Identification of a crystal with a given band gap among crystals with the cubic perovskite structure that contain oxygen

The question considered here is which of 10 crystals with the cubic perovskite structure that contain oxygen has a band gap of 1.4 eV, within 0.1 eV. The band gap is calculated for one candidate at a time with LDA in CP2K. Earlier calculations provide the formation energy for every candidate. These values are given in the following table.

```
candidate,formation energy (eV/atom)
AlGaO3,-1.856
LaCuO3,-2.282
PbTiO3,-2.571
LaScO3,-3.692
YTiO3,-3.383
YAlO3,-3.608
LaTiO3,-3.558
AlInO3,-2.147
ScAlO3,-3.252
LaAlO3,-3.659
```

Earlier results for crystals with the cubic perovskite structure that contain oxygen show that those with a higher formation energy mostly have a smaller band gap. This guides the choice of candidates. AlInO3 is calculated first and gives 0.0 eV. This is too low, so a crystal with a lower formation energy is taken next: ScAlO3, whose formation energy is -3.252 eV/atom. It gives 1.4 eV. Its value lies within the tolerance, and this crystal is accordingly the one that was sought. The search required two runs.